# Search among crystals that contain cadmium for a wanted shear modulus

We searched 11 crystals that contain cadmium for one with a shear modulus of 45.8 GPa, within 2.0 GPa, calculating the shear modulus of each candidate in turn with SevenNet-0 in SevenNet 0.13.0.

Earlier calculations had given the volume per atom for every candidate. The values were as follows.

```
candidate                   volume per atom (Å³)
MgCdW2O8 (P2)                              12.41
CdPbSe2 (R-3m)                             26.71
MnCdTe2 (P3m1)                             34.23
Zn4CdO5 (Cm)                               13.22
Al2Cd3O6 (R3m)                             12.97
Mg5Cd2O7 (I4/mmm)                          11.07
ZnCd2HgS4 (P3m1)                           24.92
Mn3CdGe2 (P6/mmm)                          16.54
Mg6Zn3CdO10 (Pm)                           10.23
RbCdBr3 (cubic perovskite)                 34.66
CaMg2CdO4 (Cm)                             14.89
```

Previous results for crystals that contain cadmium pointed to a lower shear modulus in those with a larger volume per atom, and this served as the guide for the search.

First, MnCdTe2 was calculated, giving a shear modulus of 7.8 GPa.

Since the value was too low, the next candidate had a smaller volume per atom. This was Mn3CdGe2, with a volume per atom of 16.54 Å³, and it gave 40.8 GPa.

A straight line through the last two results put the target at a volume per atom of about 13.86 Å³. Of the candidates left, Zn4CdO5 came nearest, at 13.22 Å³, and it gave 32.7 GPa.

With Zn4CdO5, the result moved away from the target although the rule of thumb suggested otherwise, so the volume per atom was not the only factor at work. The search continued. Since the value was too low, the next candidate had a smaller volume per atom. This was Mg5Cd2O7, with a volume per atom of 11.07 Å³, and it gave 63.8 GPa.

A linear estimate from the last two results placed the target near a volume per atom of 12.31 Å³. The closest remaining candidate was MgCdW2O8 (12.41 Å³), which gave 45.0 GPa.

That result matched 45.8 GPa within the tolerance, so the search stopped after five runs.